## Strain normal to the plane of SiC (wurtzite) as a function of biaxial strain in the (10-10) plane

At what biaxial strain in the (10-10) plane is the strain normal to the plane of SiC (wurtzite) equal to 0.282 %, within 0.030 %? Tersoff calculations in LAMMPS give the answer. The available settings are -1, -0.5, +0.5 and +1 %, and no others can be run.

The first run, at −0.5 %, gives 0.143 %. So far the result is too low. Because a crystal that is stretched in a plane usually gets thinner across it, the search moves to −1 %, which gives 0.291 %. This meets the target of 0.282 % within the tolerance, and the search ends after two runs. Interpolation puts the exact value of 0.282 % at about −0.970 %.